## Protocol: selecting one of the films with (100) faces that contain arsenic by its ionisation energy

Which of 10 films with (100) faces that contain arsenic has an ionisation energy of 5.549 eV, within 0.020 eV? I calculate the ionisation energy candidate by candidate with HSE06@PBE in GPAW. For the structures, I used those obtained earlier by relaxation with r2SCAN. For each candidate the band gap is available from earlier calculations and is listed here.

| candidate | crystal structure | film | band gap (eV) |
|---|---|---|---|
| Al2BAsP2(100) | I-4m2 | 3.6 Å | 2.5 |
| GaAlAs2(100) | Pmn2_1 | 8.1 Å | 1.7 |
| AlInAsP(100) | Pmn2_1 | 10.2 Å | 1.7 |
| AlGa4As5(100) | Imm2 | 8.1 Å | 1.7 |
| AlGa2Sb2As(100) | Imm2 | 8.6 Å | 1.1 |
| Ga2InAs2P(100) | Imm2 | 8.1 Å | 1.8 |
| AlGa2As3(100) | Imm2 | 4.0 Å | 2.5 |
| Al5AsP4(100) | Imm2 | 7.8 Å | 2.1 |
| AlIn2As3(100) | I-4m2 | 8.4 Å | 1.7 |
| AlGa4As4P(100) | Imm2 | 6.0 Å | 0.9 |

Guide for the search: among films with (100) faces that contain arsenic, earlier results show that a larger band gap mostly comes with a higher ionisation energy.

The first candidate is AlGa2Sb2As(100), which gives 4.967 eV.

With the result below the target, I go to a larger band gap and calculate Al5AsP4(100) (2.1 eV). It gives 6.135 eV.

The last value is too high. I continue with GaAlAs2(100), whose band gap of 1.7 eV is smaller, and get 5.562 eV.

This is the crystal sought. The search is complete.